On the choice of pressure that gives MnSe (rock salt) a desired lattice parameter a

Calculations with PBE in the unnamed plane-wave code are used to determine the pressure at which MnSe (rock salt) attains a lattice parameter a of 3.76 Å, to within 0.01 Å. At our disposal are runs at the settings 0, 2, 4 and 6 GPa and at no others, and it is within this set that the answer has to be found.

Starting at 2 GPa, one obtains 3.79 Å. It is known that pressure usually shortens the lattice parameters. With the current value too high, this fixes the side on which the search must continue, and the run with 4 GPa returned 3.75 Å. That is close enough to 3.76 Å, so no further run is needed. If one interpolates between the runs, the value of exactly 3.76 Å corresponds to about 3.50 GPa.